The task is to find a crystal with a density of 7.77 g/cm³ among 9 crystals that contain selenium. A result within 0.08 g/cm³ counts. We run r2SCAN in VASP, one candidate at a time.

Below is the known mean atomic mass of each candidate.

| candidate | structure | mean atomic mass (u) |
|---|---|---|
| Ge4TeSe2S | P4/mmm | 76.02 |
| RbAu3Se2 | P-3m1 | 139.05 |
| Sn2SeS | Pmm2 | 87.11 |
| Cd6Te4SeS | C222 | 107.99 |
| Cs2SeBr6 | Fm-3m | 91.58 |
| CdHg5Se6 | P31m | 132.43 |
| ZrHfTi2Se8 | C222 | 83.10 |
| PbSe | P6_3/mmc | 143.09 |
| CdHg5Te2Se2S2 | C2 | 132.72 |

Among crystals that contain selenium, a higher mean atomic mass mostly goes with a higher density. This guides our choice.

We start with Cd6Te4SeS. The result is 5.54 g/cm³.

With the result below the target, the search moved to RbAu3Se2, whose mean atomic mass is higher at 139.05 u, and obtained 7.78 g/cm³.

This crystal is the one we were looking for.